The task is to find the strain along [001] under uniaxial stress at which SrMnSbF (P4/nmm) has a band gap of 0.309 eV, within 0.004 eV. The calculations are carried out with PBEsol in GPAW. The set of available settings is limited to -3, -1.5, 0, +1.5 and +3 %.

At +3 %, the first calculation gives 0.291 eV. At the extreme setting the value is too low. With no setting further out to try, the search has to continue on the opposite side, and +1.5 % is the next candidate. Its result is 0.311 eV. The target of 0.309 eV is met within the tolerance, and the search ends here.